Question: at what pressure does the lattice parameter b of Cu4I3Cl (Cm) reach 4.108 Å, within 0.002 Å? I answered this with PET-OMat-S+D3(BJ) calculations in UPET 0.3.1. There are no runs outside 0, 0.5, 1 and 2 GPa, so intermediate settings cannot be checked.

Starting at 0 GPa gives 4.123 Å. The last value is too high, and pressure usually shortens the lattice parameters. The next setting is therefore 1 GPa, with a result of 4.097 Å. Fitting a line through the last two results puts the target near 0.58 GPa. I ran the nearest setting, 0.5 GPa: 4.109 Å. This meets the target within the tolerance. Total: three runs.

Each run mentioned above is listed below, in the order it was performed.

| pressure (GPa) | b (Å) |
|---|---|
| 0 | 4.123 |
| 1 | 4.097 |
| 0.5 | 4.109 |